## Searching point defects in crystals that contain silicon for a given change in volume per atom

In this exercise I search 10 point defects in crystals that contain silicon for a change in volume per atom of 1.597 %, within 0.100 %, calculating one candidate at a time with revTPSS in VASP. The table below lists the distance to the site's neighbours of each candidate, taken from earlier calculations.

\begin{tabular}{lrrr}
\hline
candidate & crystal structure & defect & mean distance to neighbours (Å) \\
\hline
NbSiC2 & P3m1 & 25\% Ga & 2.0183 \\
WSiGe & I4mm & 20\% Ta & 2.6777 \\
SiGe & zinc blende & 12.5\% As & 2.4498 \\
Ni3PtSi4 & R3 & 25\% Al & 2.6333 \\
Ni2Si & Pnma & 25\% Al & 2.4374 \\
SiGe3 & P-6m2 & In-doped, cell of 32 atoms & 2.5470 \\
PtSi & Pnma & 25\% Sb & 2.7990 \\
SiGe2Sn & P3m1 & 25\% Bi & 2.8105 \\
Si5Ge6Sn & P3m1 & 16.7\% C & 2.1604 \\
Hf2PtIrSi2 & Pmc2\_1 & Au-doped, cell of 24 atoms & 2.5365 \\
\hline
\end{tabular}

In earlier results for point defects in crystals that contain silicon, the distance to the site's neighbours and the change in volume per atom mostly rise together: a larger distance to the site's neighbours usually means a larger change in volume per atom. I let this guide the search.

My first calculation is for Ni3PtSi4 with 25% Al, which gives 0.642 %.

Too low. The next candidate should have a larger distance to the site's neighbours, so I pick WSiGe with 20% Ta (2.6777 Å), which gives 1.444 %.

Since the value is too low, I move to PtSi with 25% Sb, whose distance to the site's neighbours is larger at 2.7990 Å. The result is 9.429 %.

At this point I have to report that the search found nothing. From the rule I followed and the results collected, the distance to the site's neighbours of the wanted crystal should lie between 2.6777 Å and 2.7990 Å. No candidate still on my list has a distance to the site's neighbours in that range. For comparison, the closest result was WSiGe with 20% Ta's, 1.444 %.